Tuning the band gap of H12C20S (P-1) by pressure

The question is which pressure brings the band gap of H12C20S (P-1) to 0.602 eV, within 0.010 eV. It is answered by LDA calculations carried out with VASP. The geometries were taken from earlier relaxations with rVV10. Runs are available at 0, 1, 2 and 3 GPa and at no intermediate or further settings.

At 0 GPa, the first calculation gives 0.795 eV.

The first run used a setting at one end of the available range, and the result was too high. Only settings on one side are therefore left, and 1 GPa was run next. It gave 0.675 eV.

The straight line through the two most recent results crosses the target at about 1.6 GPa. At 2 GPa, the nearest setting available, the result is 0.597 eV.

This is within the tolerance, so the search ends after three runs.